At which biaxial strain in the (0001) plane does the strain normal to the plane of Fe2Ni (CdI2 type) come to −0.6 %, within 0.1 %? We run PBE calculations in VASP to find out. We restrict the search to -2, -1, +1 and +2 %, since the setup allows runs at these settings only.

At −2 %, the first calculation yields 1.1 %. The last run leaves the value too high. It is known that a crystal that is stretched in a plane usually gets thinner across it. Accordingly, the next run takes −1 %, giving 0.5 %. The last two runs define a straight line that meets the target at roughly +0.8 %. We take +1 %, the nearest available setting, and obtain −0.6 %. This is within the tolerance, so the search ends.